The target is an electronic permittivity of 3.079 for AlCl3 (C2/m), within 0.005, and the setting to be found is the biaxial strain in the (001) plane. All runs use PBE+D3(BJ) in VASP 6.6.1. Calculations can be run only at the following settings: -2, -1, 0, +1 and +2 %.

Starting at -2 %, the calculation gives 3.165. The starting setting sat at the edge of what is available, and the value it produced is too high. That leaves only settings on one side. Running -1 % next gives 3.135. A linear estimate from the last two runs puts the target at about +0.9 %. We run the nearest available setting, +1 %, and get 3.082. That is within the accepted range of the target, so the search finishes here.